## The estimated Vickers hardness of crystals of space group Imm2: a search for a set value

The task is to find a crystal with an estimated Vickers hardness of 3.1 GPa, within 0.1 GPa. There are 12 crystals of space group Imm2 to choose from. We calculate them one by one with PET-OMat-S in UPET.

Below is the volume per atom of each candidate, as found in earlier calculations.

```
candidate    volume per atom (Å³)
InB2Sb3                      23.1
AlGaInAs3                    25.5
AlIn4Sb4As                   33.8
Ga5As4N                      20.9
AlGaInP3                     22.6
In3As2P                      28.5
GaInBAs3                     21.9
AlGaInSb3                    32.2
Ga2In3Sb4As                  32.5
GaIn2Sb3                     34.3
AlIn4As4P                    27.6
B5Sb3As2                     16.6
```

Earlier results for crystals of space group Imm2 show a pattern. Those with a larger volume per atom mostly have a lower estimated Vickers hardness. We use this to choose the next candidate.

We begin with InB2Sb3 and obtain 5.7 GPa.

The result is too high. A crystal with a larger volume per atom should help. We choose In3As2P, at 28.5 Å³, and get 4.2 GPa.

A linear estimate through the two most recent results gives a volume per atom of about 32.5 Å³. Of the candidates still available, Ga2In3Sb4As lies nearest at 32.5 Å³, and its result is 3.3 GPa.

The straight line through the last two results reaches the target at a volume per atom of about 33.4 Å³, and AlIn4Sb4As (33.8 Å³) is closest among those left. It gives 3.1 GPa.

This crystal meets the target of 3.1 GPa. The search ends after four runs.